Our aim is a volume per atom of 10.42 Å³ for GeNi2O4 (spinel), within 0.02 Å³. The setting to vary is the biaxial strain in the (001) plane, and each run is a PET-OMat-S calculation in UPET 0.3.1. Runs can be done at -1.6, -0.8, 0, +0.8 and +1.6 %, but not at any setting in between or beyond.

The first run, at +0.8 %, gives 10.35 Å³.

The value we have is too low, and we know that stretching a crystal usually gives it more volume. That points us to +1.6 %. This run gives 10.43 Å³. That falls close enough to 10.42 Å³, and the search is done.